Density of GaPO4 (P3_121) as a function of share of P replaced by As

At which share of P replaced by As does the density of GaPO4 (P3_121) come to 4.2 g/cm³, within 0.1 g/cm³? Calculations with PBEsol in VASP 6.6.1 give the answer. Calculations are available only at the following settings: 0, 33.3, 66.7 and 100 %.

The first run, at 66.7 %, gives 4.0 g/cm³. That is too low, and one run alone does not show which way to go, so a second run is made at 33.3 %. It gives 3.7 g/cm³.

Drawing a straight line through the last two results, we expect the target at about 89 %. The run at 100 %, the nearest setting we can use, gives 4.2 g/cm³. This meets the target within the tolerance. In total the search took three runs.